Tuning the mean nearest-neighbour distance of Hf3Te2Se2S2 (C2) through the share of Hf replaced by Zr

The aim is to find the share of Hf replaced by Zr at which the mean nearest-neighbour distance of Hf3Te2Se2S2 (C2) reaches 2.6591 Å within 0.0010 Å. Each run uses r2SCAN+D3(BJ) in the unnamed plane-wave code. Only the settings 0, 33.3, 66.7 and 100 % are available for calculation.

A first calculation at 33.3 % gives 2.6412 Å. This value is too low. One run does not show which way to move, so a second run is made at 66.7 %. It gives 2.6477 Å.

The last step moved toward the target without reaching it. Going further, the run at 100 % gives 2.6589 Å. The deviation from 2.6591 Å is within the tolerance. In total, the search took three runs.